Which of 8 crystals of space group P3m1 has a volume per atom of 23.67 Å³, to within 0.60 Å³? To answer this, the volume per atom is calculated for individual candidates in turn, using rev-vdW-DF2 in CP2K 2026.2.

Known values of the mean atomic mass for the candidates are as follows.

| candidate | mean atomic mass (u) |
|---|---|
| Si2GeC | 35.20 |
| In4Se3S | 91.03 |
| GeBi3SbTe7 | 142.88 |
| MoSnSeS3 | 64.97 |
| ZrSiSnS6 | 47.82 |
| Ta2Si4GeC5 | 50.58 |
| Ag2PbSbI | 134.32 |
| ZrWSe2S2 | 82.85 |

Earlier results for crystals of space group P3m1 show that those with a higher mean atomic mass mostly have a larger volume per atom. This guides the choice of the next candidate.

For Ag2PbSbI, the first candidate, the calculated volume per atom is 31.17 Å³. Since the result exceeds the target, the next candidate should have a lower mean atomic mass. This is In4Se3S (91.03 u), which gives 29.44 Å³. With the result too high, a candidate with a lower mean atomic mass is selected, namely MoSnSeS3 at 64.97 u. It yields 21.05 Å³. A straight line through the last two results puts the target at a mean atomic mass of about 73.11 u. Of the remaining candidates, ZrWSe2S2 comes nearest (82.85 u), and it gives 21.53 Å³. The results to date indicate that the sought crystal would have its mean atomic mass in the range 82.85 u to 91.03 u. This follows from the rule that directed the search. Of the candidates still untried, none falls within this range. The best result obtained was 21.53 Å³, for ZrWSe2S2.